This exercise looks for a minimum direct gap of 1.59 eV, within 0.10 eV, among 15 films that contain magnesium. Candidates are run one after the other with PBEsol in Quantum ESPRESSO. For each candidate the mean nearest-neighbour distance is already known from previous calculations, as shown below.

```
candidate           crystal structure                     film  mean nearest-neighbour distance (Å)
MgZn2Cd2Te5(010)                 Imm2                    4.5 Å                                2.644
CaMgO2(10-10)                    R-3m                    3.7 Å                                2.067
MgSiO3(100)                      C2/m                   15.5 Å                                1.774
MgHf2O5(010)                     Cmcm                   10.3 Å                                1.978
MgSnS2(001)                         –  10 Å, Sn at the surface                                2.579
Li2MgPb(0001)                P6_3/mmc                    4.3 Å                                2.769
Mg3Zn2O5(100)                    C2/m                   17.3 Å                                2.035
MgO(10-10)                   P6_3/mmc                    9.1 Å                                1.989
Mg2Sn(111)               antifluorite                   15.6 Å                                2.877
MgZn5O6(10-10)                   P31m                    9.7 Å                                1.923
MgCd4Te2Se3(11-20)                R3m                    4.4 Å                                2.592
MgS(110)                    rock salt                    7.3 Å                                2.453
MgZnCdTe3(10-10)               P6_3mc                    7.7 Å                                2.677
MgSe(110)                 zinc blende                   10.5 Å                                2.528
Mg2P2O7(110)                     C2/m                   10.0 Å                                1.626
```

For films that contain magnesium, earlier results link a larger mean nearest-neighbour distance to a smaller minimum direct gap in most cases. The choice of candidates follows this rule.

For MgCd4Te2Se3(11-20), the first candidate, the calculation gives 2.08 eV.

We need a lower value and therefore a larger mean nearest-neighbour distance. The next candidate, Li2MgPb(0001) (2.769 Å), yields 0.25 eV.

Drawing a straight line through the last two results gives a mean nearest-neighbour distance of about 2.639 Å for the target. Next, then, is MgZn2Cd2Te5(010) (2.644 Å), with 2.07 eV.

The last two results, joined by a straight line, point to a mean nearest-neighbour distance near 2.677 Å. Running MgZnCdTe3(10-10), whose mean nearest-neighbour distance of 2.677 Å is the nearest among those left, gives 1.65 eV.

The result matches the target of 1.59 eV, so this is the crystal sought. The search ends after four runs.